We sought, among 14 crystals of space group I-4m2, a crystal with a mean nearest-neighbour distance of 1.872 Å, within 0.040 Å. The mean nearest-neighbour distance was calculated for one candidate at a time with SevenNet-0 in SevenNet. The following table gives the known mean atomic mass for every candidate.

| candidate | mean atomic mass (u) |
|---|---|
| LiTa2InN4 | 67.5 |
| ZrHf2SiO8 | 50.4 |
| GaIn4Bi3As2 | 130.6 |
| Al3Sb2P | 59.2 |
| SiSn | 73.4 |
| YGeSbTe4 | 113.4 |
| La2Ti3PdO10 | 43.0 |
| ZrHfGe2O8 | 45.2 |
| Mg3Te2Se | 67.8 |
| Bi2TeSe2 | 140.7 |
| SiGe2 | 57.8 |
| SnSiO4 | 35.1 |
| Zr2TiSnO8 | 39.8 |
| Sc2GeTe2S2 | 68.8 |

Previous results for crystals of space group I-4m2 show a general tendency for the mean nearest-neighbour distance to be larger when the mean atomic mass is higher, and candidates were chosen with this in mind. We began with La2Ti3PdO10, obtaining a mean nearest-neighbour distance of 2.006 Å. This is too high, so a crystal with a lower mean atomic mass was chosen next: SnSiO4, with a mean atomic mass of 35.1 u. It gives 1.848 Å. This crystal meets the requirement, and no further candidates were examined.